Among 10 crystals that contain gallium, find one with a net spin moment per atom of 2.142 μB to within 0.070 μB. Each candidate needs its own PBEsol calculation in FLEUR. The structures were relaxed beforehand with r2SCAN.

Each candidate's density of states near the Fermi level is already known from earlier work. Here they are.

```json
[
  {"candidate": "Mn3Ga", "structure": "Cu3Au type", "DOS within 0.2 eV of the Fermi level (states/eV per atom)": 1.175},
  {"candidate": "MnGaNi2", "structure": "Heusler", "DOS within 0.2 eV of the Fermi level (states/eV per atom)": 0.696},
  {"candidate": "MnGaPd2", "structure": "Heusler", "DOS within 0.2 eV of the Fermi level (states/eV per atom)": 0.493},
  {"candidate": "GaFe2Co", "structure": "F-43m", "DOS within 0.2 eV of the Fermi level (states/eV per atom)": 0.872},
  {"candidate": "GaFe5", "structure": "Cmmm", "DOS within 0.2 eV of the Fermi level (states/eV per atom)": 0.815},
  {"candidate": "GaFeCo2", "structure": "Heusler", "DOS within 0.2 eV of the Fermi level (states/eV per atom)": 0.289},
  {"candidate": "MnGa4Ir3", "structure": "Im-3m", "DOS within 0.2 eV of the Fermi level (states/eV per atom)": 0.552},
  {"candidate": "GaFe3", "structure": "Cu3Au type", "DOS within 0.2 eV of the Fermi level (states/eV per atom)": 0.529},
  {"candidate": "Ga4CoIr3", "structure": "Im-3m", "DOS within 0.2 eV of the Fermi level (states/eV per atom)": 0.409},
  {"candidate": "MnGaPt2", "structure": "Heusler", "DOS within 0.2 eV of the Fermi level (states/eV per atom)": 0.518}
]
```

We use a rule from earlier results for crystals that contain gallium. A higher density of states near the Fermi level usually comes with a larger net spin moment per atom. This guides the choice.

Start with GaFe5. The calculated net spin moment per atom is 1.904 μB. This is below the target. Next comes GaFe2Co, whose density of states near the Fermi level is higher: 0.872 states/eV per atom. It gives 1.324 μB. The result for GaFe2Co moved away from the target, against the rule of thumb. So the density of states near the Fermi level is not all that counts. We carry on. A higher density of states near the Fermi level should bring the value up. So we try Mn3Ga, at 1.175 states/eV per atom. The result is 2.149 μB. So this crystal is the one sought. We stop here.